Among 8 crystals of space group P2_1/c, we look for a crystal whose band gap equals 3.09 eV within 0.10 eV. Each candidate is calculated in turn with r2SCAN in VASP.

The table below lists the mean nearest-neighbour distance of each candidate from earlier calculations.

```
candidate	mean nearest-neighbour distance (Å)
VTeO4	1.843
Mg3WO6	1.954
RuAs4	2.425
KAuCl4	2.448
Pt2SiGe	2.444
RuSb4	2.681
ScTaO4	1.994
RuP4	2.210
```

Among crystals of space group P2_1/c, a larger mean nearest-neighbour distance mostly goes with a smaller band gap in earlier results. We use this trend to choose the next candidate.

The first candidate, RuSb4, gives 0.00 eV. The value falls short of the target, and we choose ScTaO4, whose mean nearest-neighbour distance is smaller at 1.994 Å. It gives 3.11 eV. This crystal is the one sought, and the search ends.